Here I looked for the biaxial strain in the plane normal to [001] that gives BaTiO3 (cubic perovskite) a minimum direct gap of 1.79 eV, allowing a deviation of 0.01 eV. All runs used PBEsol in the unnamed code. One thing to be aware of is that the setting cannot be varied freely. Runs are possible at 0, +0.6, +2.4 and +3 % and at no other values.

The first run, at 0 %, gives 1.89 eV.

Starting at an extreme setting has a useful consequence here: the value was too high, so every remaining candidate lies on the same side. The next run used +2.4 % and returned 1.79 eV. That is within the tolerance, so the search stops here.